## Finding a crystal with a given volume per atom among crystals of four elements

The question was which of 9 crystals of four elements had a volume per atom of 21.5 Å³, within 0.6 Å³. We calculated the volume per atom one candidate at a time, with PBEsol in the unnamed plane-wave code. The table below gave the mean atomic mass of each candidate, known before the search started.

| candidate | structure | mean atomic mass (u) |
|---|---|---|
| MgBe4Se4S | Imm2 | 41 |
| LaLuTi2O6 | I-42m | 51 |
| Ga2BSbAs2 | P3m1 | 70 |
| Li2TaNbO6 | R3 | 38 |
| GaInAg2Se4 | P222_1 | 90 |
| Co3PtSi3Ge | R3 | 66 |
| Lu4GeSnTe2 | I-4 | 143 |
| Sr2VReS6 | Fm-3m | 60 |
| BaAgSeF | P4/nmm | 86 |

For crystals of four elements, earlier results suggested that when the mean atomic mass was higher, the volume per atom was mostly larger too. That steered the choice.

1. The search began with GaInAg2Se4, at 25.8 Å³.
2. With the result above the target, we chose Ga2BSbAs2, which had a lower mean atomic mass at 70 u, and got 21.0 Å³.

That matched the target of 21.5 Å³, and the search ended after two runs.